**Finding the biaxial strain in the (001) plane that gives InAgBi2 (Immm) the volume per atom we want**

Suppose we want the volume per atom of InAgBi2 (Immm) to be 28.314 Å³, give or take 0.040 Å³. What biaxial strain in the (001) plane is needed? Calculations with PBE, using VASP, will tell us. We are limited to a fixed set of settings here, namely -2, -1, 0, +1 and +2 %, so no other values can be chosen.

Our first calculation is at 0 %. The result is 28.733 Å³.

With the value currently too high, we can use the fact that stretching a crystal usually gives it more volume. This points us to -2 %, which gives 28.333 Å³. That falls within the tolerance, and the search is complete.